**Finding the pressure that gives FeW (Cmmm) a chosen lattice parameter a**

Suppose we need the lattice parameter a of FeW (Cmmm) to be 3.0850 Å, to within 0.0020 Å. At which pressure does that happen? Calculations with EAM in LAMMPS 22 Jul 2025 can tell us. Before you choose, check which settings are available. The calculations exist only for 0, 5, 10 and 15 GPa.

As a first run, we take 0 GPa. This gives 3.1121 Å. So far the value is too high. Since pressure usually shortens the lattice parameters, the next setting should lie on the side this points to, so we try 10 GPa. It gives 3.0893 Å. Right direction, not far enough. So the next setting is 15 GPa, and the result is 3.0787 Å. The search ends without a match. The target of 3.0850 Å lies between the results for 10 GPa and 15 GPa, which are neighbouring settings, but neither result is within the tolerance. The closer one is 10 GPa, with 3.0893 Å. A straight line between the two results reaches the target at about 12.0 GPa.